Which of 10 crystals that contain scandium has an effective hole mass of 0.41 mₑ, within 0.06 mₑ? To answer this, the effective hole mass is computed for each candidate in turn, with PBE in FLEUR MaX-R8.1. The crystal structures were relaxed beforehand with PBEsol, a different method from the one used for these values. The table below lists the minimum direct gap of each candidate as obtained in earlier calculations.

| candidate | structure | minimum direct gap (eV) |
|---|---|---|
| Sc2GaN3 | P-3m1 | 2.008 |
| ScInBN3 | P3m1 | 1.548 |
| ScInN2 | I4_1/amd | 1.791 |
| Y2ScGaN4 | P4mm | 0.366 |
| Y3Sc2GaN6 | P3m1 | 0.920 |
| ScAlN2 | P-4m2 | 2.947 |
| Y2ScAlO6 | P4/mmm | 2.628 |
| ScAgS2 | R3m | 1.897 |
| LaScO3 | P3m1 | 3.823 |
| ScAlO3 | R3c | 4.893 |

Among crystals that contain scandium, earlier calculations indicate that those with a larger minimum direct gap generally also have a larger effective hole mass, and the selection was made on this basis.

1. Starting with Y3Sc2GaN6, the calculated value is 0.57 mₑ.
2. The value exceeds the target. The next candidate therefore has a smaller minimum direct gap: Y2ScGaN4, at 0.366 eV, which gives 0.37 mₑ.

Its value lies within the tolerance, and it is thus the crystal sought.